**Matching a wanted effective electron mass within crystals that contain cadmium**

Among 11 crystals that contain cadmium, we seek one whose effective electron mass equals 0.19 mₑ within 0.04 mₑ, evaluating the candidates one after another with vdW-DF-C09 in SIESTA. The candidates and their minimum direct gaps, known from earlier calculations, are listed below.

```
candidate,minimum direct gap (eV)
HfCdMoO6 (P312),2.26
Mg2Zn2CdO5 (Imm2),0.98
Cd3TeSe2 (I-4m2),0.48
Cd2SeS (P3m1),0.68
Cd4HgSe5 (Cm),0.30
Mg4CdS5 (I-4m2),2.74
Zn2CdSnO4 (Pm),1.85
CdMoSiO6 (P312),2.03
Cd4HgS5 (Cm),0.82
CaZn2CdO4 (Amm2),0.86
Cd5SeS4 (R3m),0.78
```

Earlier results for crystals that contain cadmium show that those with a larger minimum direct gap mostly have a larger effective electron mass, and this guided the choice of candidates. For the first candidate, CdMoSiO6, the calculation gives 1.10 mₑ. The value exceeds the target, so the next candidate has a smaller minimum direct gap. This is Cd4HgSe5, with 0.30 eV, and it gives 0.03 mₑ. Following a linear estimate of about 0.56 eV for the minimum direct gap, we choose Cd3TeSe2, the closest remaining candidate at 0.48 eV, and obtain 0.05 mₑ. From the last two results, a linear estimate suggests a minimum direct gap of about 1.74 eV. Among the remaining crystals, Zn2CdSnO4 (1.85 eV) lies nearest and gives 0.51 mₑ. A linear estimate from the last two results places the target near a minimum direct gap of 0.90 eV, so we take CaZn2CdO4, the closest remaining candidate at 0.86 eV, which yields 0.21 mₑ. This crystal therefore meets the target of 0.19 mₑ, which completes the search after five runs.